## The formation energy of crystals that contain calcium: locating a target value

The question to be answered is which of 11 crystals that contain calcium has a formation energy of -2.834 eV/atom, within 0.080 eV/atom. The formation energy is calculated for one candidate at a time with HSE06 in the unnamed code.

Earlier calculations give the volume per atom of the candidates, which is tabulated below.

| candidate | structure | volume per atom (Å³) |
|---|---|---|
| Ca3PbF8 | Pm-3m | 14.62 |
| Ca4As2O | I4/mmm | 22.71 |
| Ca2C | antifluorite | 20.55 |
| Ca3V2O8 | C2/m | 13.10 |
| Ca3NbVO8 | Cm | 14.02 |
| Sr4CaO5 | I4/m | 16.46 |
| CaLa2MnO6 | R-3 | 12.97 |
| Sr3CaO4 | Pm-3m | 16.36 |
| Ca6SiGeO2 | P4/mmm | 20.89 |
| SrCaGe2O6 | Pmma | 10.66 |
| CaCu2Te2 | P-3m1 | 24.27 |

Earlier results for crystals that contain calcium show a tendency for a larger volume per atom to go with a higher formation energy, and this tendency guides the search. The search is begun with Ca3NbVO8, for which -2.926 eV/atom is obtained. A value below the target calls for a crystal with a larger volume per atom. The choice falls on Ca3PbF8 (14.62 Å³), which yields -3.639 eV/atom. The rule of thumb is not followed by Ca3PbF8, whose result lies further from the target. Factors other than the volume per atom must therefore play a part, and the search is continued. As the result is too low, Sr4CaO5 is taken next, its volume per atom of 16.46 Å³ being larger. The calculation gives -2.791 eV/atom. This crystal meets the target within the tolerance, and no further candidates are examined after three runs.